At what biaxial strain in the (001) plane does the volume per atom of Sc2AlN3 (Immm) come to 10.30 Å³, to within 0.05 Å³? I looked for it with r2SCAN+rVV10, run in VASP 6.6.1. The runs are limited to -3, -1.5, 0, +1.5 and +3 %.

The first run, at 0 %, gives 10.43 Å³. Right now the value is too high. Since stretching a crystal usually gives it more volume, I moved to -1.5 %. The value there is 10.19 Å³. Between the neighbouring settings -1.5 % and 0 %, the result passes through 10.30 Å³. Neither of them lands within the tolerance, though. -1.5 % comes closest, with 10.19 Å³. If the result changed linearly between them, the target would sit at roughly -0.8 %.